**A search of crystals of space group Fd-3m for a prescribed mean nearest-neighbour distance**

Among 12 crystals of space group Fd-3m, one is sought whose mean nearest-neighbour distance equals 1.9510 Å to within 0.0100 Å. Candidates are calculated in turn with PBE, using Quantum ESPRESSO. The mean atomic mass is already known for each candidate and is listed below:

```
candidate  mean atomic mass (u)
La2Si2O7                   40.5
NiO2                       30.2
Pb2Sb2O7                   70.0
Ru3O4                      52.5
V3O4                       31.0
Ge3N4                      39.1
Si3N4                      20.0
Sn3N4                      58.9
Lu2Ge2O7                   55.2
Nb2Cd2O7                   47.5
CsW2N6                     65.0
LiCd                       59.7
```

Among crystals of space group Fd-3m, a higher mean atomic mass has generally gone together with a larger mean nearest-neighbour distance in earlier results, and the search makes use of this.

The first calculation concerns Nb2Cd2O7, and the result is 2.0603 Å.

Being too high, this result points to a crystal with a lower mean atomic mass. The choice falls on La2Si2O7 (40.5 u), which yields 1.9765 Å.

A straight line through the last two results places the target at a mean atomic mass of about 38.4 u. Of the remaining candidates, Ge3N4 comes nearest (39.1 u), and it gives 1.9452 Å.

Its value lies within the tolerance, and this crystal is accordingly the one that was sought. The search required three runs.